Progress report: searching crystals that contain gallium for a given density

This search covers 13 crystals that contain gallium. The target is a density of 4.397 g/cm³, with a tolerance of 0.100 g/cm³, and I calculate the candidates singly with r2SCAN+SOC in the unnamed plane-wave code.

Here is the mean atomic mass of every candidate, known in advance.

| candidate | mean atomic mass (u) |
|---|---|
| CaLiGa (P-6m2) | 39 |
| AlGaC (half-Heusler) | 36 |
| GaCuS2 (I-42d) | 49 |
| GaCu2BSe4 (I-4) | 65 |
| GaP (rock salt) | 50 |
| GaCuO2 (R-3m) | 41 |
| Ga7Sb3As2P2 (P1) | 76 |
| AlGa3Sb3P (Pmm2) | 79 |
| GaMo3 (Pm-3n) | 89 |
| YGa2 (P6/mmm) | 76 |
| Ti2GaMo (P4/mmm) | 65 |
| Ga7Sb3P4 (R3) | 70 |
| Sc2GaC (P6_3/mmc) | 43 |

To choose the next candidate, I relied on earlier results for crystals that contain gallium: in these, a higher mean atomic mass mostly comes with a higher density.

1. Starting with AlGa3Sb3P, I get 4.936 g/cm³ for the density.
2. The value is above the target. I therefore chose Ga7Sb3As2P2, with its lower mean atomic mass of 76 u, and got 5.189 g/cm³.
3. For Ga7Sb3As2P2 the value moved the wrong way, contrary to what the rule of thumb suggests. So the mean atomic mass does not decide everything, and I carry on. Since the result is too high, I moved to GaCu2BSe4, whose mean atomic mass is lower at 65 u. The result is 5.633 g/cm³.
4. The rule of thumb failed for GaCu2BSe4, whose result moved away from the target. The mean atomic mass alone does not settle it, so the search continues. Since the result is too high, I moved to GaP, whose mean atomic mass is lower at 50 u. The result is 4.988 g/cm³.
5. Drawing a straight line through the two latest results suggests a mean atomic mass of roughly 36 u. The closest remaining crystal is AlGaC, at 36 u, which yields 4.380 g/cm³.

This crystal meets the target of 4.397 g/cm³, and I stopped the search here.